The question is which pressure brings the density of N2O (Pnma) to 1.619 g/cm³ within 0.040 g/cm³. It is answered by runs with HSE06+D3 in VASP 6.6.1. The available settings are limited to 0, 1, 2 and 4 GPa.

The search begins at 4 GPa, which gives 1.970 g/cm³. So far the value is too high. It is known that pressure raises the density. This points to 2 GPa as the next setting. The result is 1.806 g/cm³.

A linear estimate from the last two runs puts the target at about -0.3 GPa. The closest setting on offer is 0 GPa. It gives 1.517 g/cm³. By a straight line through the last two results, the target lies at about 0.7 GPa. The nearest setting available is 1 GPa. There the result is 1.692 g/cm³. Neither 0 GPa nor 1 GPa gives a result within the tolerance. They are neighbours, and 1.619 g/cm³ lies between their results. The nearest is 1 GPa, with 1.692 g/cm³. A straight line between the two reaches the target at about 0.6 GPa.